Tuning the lattice parameter a of Fe4Co3Rh (P4/mmm) by pressure

We search for the pressure that brings the lattice parameter a of Fe4Co3Rh (P4/mmm) to 3.98 Å ± 0.01 Å, using PBEsol in the unnamed code. No settings other than 0, 3, 6 and 9 GPa can be run.

The search begins at 3 GPa, with a result of 4.00 Å. The value so far is too high. Since pressure usually shortens the lattice parameters, the next run uses 9 GPa, which gives 3.96 Å.

By a linear estimate, the target lies at about 6.0 GPa. The next run uses 6 GPa, the nearest available, and gives 3.98 Å. This meets the target within the tolerance, which ends the search.